### Selection of a crystal with a prescribed elastic constant C33 from crystals that contain aluminium

This record addresses the following question: which of 14 crystals that contain aluminium has an elastic constant C33 of 78 GPa, within 10 GPa? The elastic constant C33 is calculated for one candidate at a time with PET-OMat-S in UPET.

For reference, the mean nearest-neighbour distances of the candidates, taken from earlier calculations, are as follows.

| candidate | structure | mean nearest-neighbour distance (Å) |
|---|---|---|
| Nb3AlN4 | P-6m2 | 2.19 |
| Al5Cd2 | I4/mmm | 2.89 |
| Al2GaAs3 | P-3m1 | 2.66 |
| SrAlGaS4 | P4/nbm | 2.40 |
| TiAl2Ag | R3m | 2.81 |
| Sc2AlSb3 | P-6m2 | 2.92 |
| AlCo2Ge2 | P-3m1 | 2.40 |
| AlSb | wurtzite | 2.70 |
| Al4Sn | R-3m | 2.87 |
| Al6NiPtRh4 | P4/mmm | 2.59 |
| AlGa2PN2 | P3m1 | 2.01 |
| Al3Ni5Ge2 | P4/mmm | 2.52 |
| LaLuAl2O6 | P-3m1 | 1.95 |
| TaAlCoRu | P4mm | 2.61 |

For crystals that contain aluminium, earlier results indicate that mean nearest-neighbour distance and elastic constant C33 mostly move in opposite directions. Candidates with a larger mean nearest-neighbour distance are therefore expected to have a lower elastic constant C33.

Calculated first, Nb3AlN4 has an elastic constant C33 of 755 GPa.

As the result exceeds the target, the next candidate should have a larger mean nearest-neighbour distance. Sc2AlSb3, with 2.92 Å, yields 77 GPa.

The search therefore ends with this crystal, having required two runs in total.